Finding the pressure that gives Ba2SrTi3O9 (Cmmm) a target volume per atom

We want the pressure at which Ba2SrTi3O9 (Cmmm) has a volume per atom of 12.272 Å³, give or take 0.050 Å³. The runs below use rigid-ion Morse in LAMMPS. You can't pick an arbitrary value here. Runs are possible only at 0, 4, 8, 12 and 16 GPa.

Starting at 0 GPa, the run gives 12.575 Å³. At this point the result is too high. The physics helps here: pressure lowers the volume per atom. So 8 GPa is the sensible next step, and it returns 12.035 Å³. A linear estimate from the last two runs says about 4.5 GPa. So the next run is at 4 GPa, the nearest available, giving 12.289 Å³. The result is within the tolerance around the target, which ends the search after three runs.